At what strain along [001] under uniaxial stress does GaAlN2 (P4/mmm) get an isotopically pure lattice thermal conductivity at 300 K of 24.64 W/(m K), within 0.05 W/(m K)? Calculations with PBEsol in VASP 6.6.1 answer that. The available runs are at -3, -2, -1 and 0 %, and computing at any other setting was not possible.

First try: 0 %, which gives 25.62 W/(m K).

With the first run at the end of the range already too high, the search could only move one way. Running −1 % gave 25.32 W/(m K).

Linearly, the last two runs point to about −3.3 %. I used −3 %, the nearest setting, and got 24.64 W/(m K).

With that, the target is met within tolerance and no further runs are needed.

Here are all the runs described above, in the order I made them:

| strain (%) | lattice thermal conductivity at 300 K, single isotopes (W/(m K)) |
|---|---|
| 0 | 25.62 |
| −1 | 25.32 |
| −3 | 24.64 |